The question here is at which biaxial strain in its plane the minimum direct gap of HfTiS6 (single layer) comes to 0.24 eV, to within 0.02 eV. Calculations with PBEsol in GPAW are used to find it. The settings open to us are limited to -2, -1, 0, +1 and +2 %, so only these can be considered.

We start with +1 % and obtain 0.56 eV. We are too high so far, but one point alone does not show the direction. A run at 0 % gives 0.53 eV.

That step helped, though not enough, so we continue to -1 %. The result there is 0.39 eV. A straight line through the last two runs reaches the target at about -2.1 %. The nearest setting available is -2 %, which gives 0.24 eV. That lies close enough to the target of 0.24 eV, and the search is complete after four runs.

To close, the runs are set out below in the sequence in which they were done.

```
strain (%)  minimum direct gap (eV)
1                              0.56
0                              0.53
-1                             0.39
-2                             0.24
```